Search for ScInW2O8 (P-3m1): at what pressure is the lattice parameter a equal to 5.7906 Å, within 0.0080 Å? Each run is a PBEsol calculation in VASP 6.6.1. Runs are available only at 0, 2, 4, 6 and 8 GPa.

At 0 GPa, the first run gives 5.8383 Å. The value so far is too high. Since pressure usually shortens the lattice parameters, the next setting is 4 GPa. It gives 5.7528 Å.

A straight line through the two latest runs meets the target at about 2.2 GPa. At 2 GPa, the nearest setting, the run gives 5.7930 Å. That is close enough to 5.7906 Å. Search done after three runs.